Search for a target mean nearest-neighbour distance among crystals of space group P31m

This search aims to identify, among 10 crystals of space group P31m, one whose mean nearest-neighbour distance equals 2.4293 Å within 0.0300 Å. The mean nearest-neighbour distance of each candidate is computed individually with PET-MAD-S 1.6 in UPET. The candidates are listed below together with their mean atomic mass, which is known in advance.

\begin{tabular}{lr}
\hline
candidate & mean atomic mass (u) \\
\hline
Al3Ga2InN6 & 35 \\
Mg3Zn6Cd3Se11S & 71 \\
Y2Ga3InN6 & 49 \\
Al9GaIn2N12 & 30 \\
Al5GaP6 & 33 \\
Al3Ga2InSb6 & 89 \\
Zn6As3BrCl2 & 64 \\
Al3Ga2InP6 & 43 \\
SiGe6Sn5 & 88 \\
Al3Ga2InAs6 & 65 \\
\hline
\end{tabular}

Earlier results show a trend for crystals of space group P31m: those with a higher mean atomic mass mostly have a larger mean nearest-neighbour distance. Candidates are chosen with this in mind.

The search starts with Mg3Zn6Cd3Se11S, for which the calculation gives 2.4852 Å. To bring the result down, a candidate with a lower mean atomic mass is needed. The next calculation is for Zn6As3BrCl2, with a mean atomic mass of 64 u, and gives 2.4186 Å. The result matches the target of 2.4293 Å within the tolerance, so this crystal is the one sought, found after two runs.